# Dependence of the density of NbN (WC type) on the biaxial strain in the (10-10) plane

This section describes how I searched for the biaxial strain in the (10-10) plane at which the density of NbN (WC type) equals 8.046 g/cm³ within 0.030 g/cm³, with calculations at the PBEsol level in VASP. Only -2.4, -1.2, 0, +1.2 and +2.4 % can be used as settings.

I started at −2.4 %, which gives 8.627 g/cm³.

I found the value to be too high. As stretching a crystal usually lowers its density, the next setting to try was 0 %, and it gave 8.342 g/cm³.

A straight line through the last two runs reaches the target at about +2.5 %. The nearest available setting is +2.4 %, which gives 8.066 g/cm³.

The value is within the tolerance, so the search was complete after three runs.